Here the task is to pick, out of 9 crystals of space group C222 that contain copper, one whose density is 4.50 g/cm³, within 0.10 g/cm³. Each candidate is run separately with PBEsol in VASP.

The mean atomic mass is already known for every candidate, as listed below.

| candidate | mean atomic mass (u) |
|---|---|
| Al8Cu2PtRu | 53.3 |
| Al8CuPtIr2 | 71.6 |
| Nb3Al4Co3Cu2 | 57.5 |
| Al8CoCu3 | 38.8 |
| Al8Cu3Ru | 42.3 |
| Mg3Cu2Ag3 | 65.5 |
| CoCuSn8 | 107.2 |
| Mg3CuAg4 | 71.0 |
| Co2NiCu2Ru3 | 75.9 |

Going by earlier results for crystals of space group C222 that contain copper, those with a higher mean atomic mass mostly have a higher density. This guides which one to try. I began with Mg3Cu2Ag3 and got a density of 6.82 g/cm³. With the last result too high, Al8CoCu3 follows (mean atomic mass 38.8 u, which is lower), and it gives 4.55 g/cm³. With that, the search is over, since this crystal meets the target within tolerance.